This entry finds the pressure at which the volume per atom of TaCo3 (R-3m) reaches 10.94 Å³, within 0.03 Å³. Calculations with PET-OMAD-S in UPET supply each value. Only the settings 0, 5, 10 and 15 GPa are available for this search.

A first run at 0 GPa returns 11.53 Å³. So far the result is too high, and pressure lowers the volume per atom. The next run therefore uses 5 GPa and yields 11.31 Å³. A straight line through the two latest results meets the target near 13.4 GPa. The closest available setting is 15 GPa, which gives 10.96 Å³. The run at 15 GPa meets the target of 10.94 Å³ with 10.96 Å³, after three runs in all.